**A worked search: density of states near the Fermi level across crystals that contain titanium**

The task is to find which of 10 crystals that contain titanium has a density of states near the Fermi level of 1.12 states/eV per atom, within 0.05 states/eV per atom. We shall calculate the density of states near the Fermi level with PBEsol in the unnamed plane-wave code, taking one candidate after another.

Here is the volume per atom of each candidate, as found in earlier calculations.

| candidate | structure | volume per atom (Å³) |
|---|---|---|
| TiCo4Mo | F-43m | 11.65 |
| TiRh7 | Fm-3m | 13.59 |
| TiAl2Cu | P-6m2 | 14.67 |
| TiGaRu2 | P4/mmm | 13.65 |
| Ti3Au | Cu3Au type | 16.23 |
| TiSiN | I-4m2 | 11.05 |
| Hf2TiTaN4 | I-4m2 | 10.68 |
| TiPtMo2 | P4_2/mmc | 15.27 |
| TiMo3N4 | C2/m | 9.68 |
| Ti2NbRu3 | P4/mmm | 14.55 |

A helpful pattern from earlier results on crystals that contain titanium is that a larger volume per atom usually comes with a higher density of states near the Fermi level. We follow it when choosing. First, TiCo4Mo: the calculation gives 1.73 states/eV per atom. We are above the target, so we go to TiMo3N4, whose volume per atom is smaller at 9.68 Å³. This gives 0.39 states/eV per atom. Fitting a straight line to the last two results, we expect the target near a volume per atom of 10.75 Å³. We try Hf2TiTaN4, the nearest remaining candidate at 10.68 Å³, and get 0.39 states/eV per atom. The result is below the target, so the next candidate should have a larger volume per atom. We choose TiSiN, with 11.05 Å³, and get 0.72 states/eV per atom. It is worth pausing to see why we stop here. The guiding rule, together with what we have calculated, tells us that volume per atom ought to lie between 11.05 Å³ and 11.65 Å³. When we check the remaining candidates, none of them does. The best result we obtained was for TiSiN, at 0.72 states/eV per atom, after four runs in all.